**Searching among films with (11-20) faces for a crystal with a chosen surface energy**

Among 13 films with (11-20) faces, one with a surface energy of 3.2 J/m² within 0.1 J/m² is sought. The calculations use PBEsol in Quantum ESPRESSO 7.5, one candidate at a time.

Listed here is mean nearest-neighbour distance for the candidates, as found in earlier calculations.

```
candidate        crystal structure    film  mean nearest-neighbour distance (Å)
ZnTe(11-20)               wurtzite   8.5 Å                               2.5824
ZrHf3N4(11-20)                R-3m   8.0 Å                               2.1591
Li5Mg(11-20)                 P-6m2   6.1 Å                               2.9615
Zr4AlPb(11-20)               P-6m2   7.5 Å                               2.8750
WMoN2(11-20)                 P-6m2   8.5 Å                               2.1036
TaAs(11-20)                WC type  11.8 Å                               2.5847
Co2NiSi6(11-20)              P-3m1   5.6 Å                               2.2809
TiMoC(11-20)                  P3m1   4.5 Å                               2.0261
NbN(11-20)                 WC type   5.9 Å                               2.1023
AlAs(11-20)               wurtzite  12.0 Å                               2.4350
HfMoN2(11-20)                P-6m2   8.9 Å                               2.0948
ZrB2(11-20)                 P6/mmm   7.9 Å                               2.0021
Hg2AsI(11-20)                  R3m   9.0 Å                               2.5882
```

Guiding the choice is a rule from earlier results for films with (11-20) faces: as mean nearest-neighbour distance rises, surface energy mostly falls.

The search begins with ZrHf3N4(11-20), which gives 3.0 J/m². Too low. Next is WMoN2(11-20), whose mean nearest-neighbour distance of 2.1036 Å is smaller, with a result of 2.2 J/m². Contrary to the rule of thumb, the value for WMoN2(11-20) lies further off, so mean nearest-neighbour distance does not settle everything. The search goes on from here. Since the result is too low, ZrB2(11-20) is chosen next for its smaller mean nearest-neighbour distance of 2.0021 Å, and it gives 3.8 J/m². Next, TiMoC(11-20) is chosen, since its mean nearest-neighbour distance of 2.0261 Å lies nearest to the 2.0402 Å given by a straight line through the last two results. It gives 3.3 J/m². That matches 3.2 J/m² closely enough, so the search stops after four runs.